For CdCN2 (I-42d), the thickness of a film with (110) faces is varied until the calculated minimum direct gap equals 4.30 eV within 0.02 eV. All runs use HSE06 in VASP. The geometries were taken from an earlier relaxation with PBEsol. Calculations are available only at the following settings: 3.4, 6.9, 10.3 and 13.8 Å.

At 3.4 Å, the initial run gives 4.42 eV. The opening run was placed at the end of the range and returned a value above the target. This leaves candidate settings on one side only. The run at 10.3 Å follows and yields 4.00 eV. The target lies between the results at 3.4 Å and 10.3 Å, so the next run is made at 6.9 Å, between the two. It gives 4.29 eV. The result is close enough to the target, and the search stops after three runs.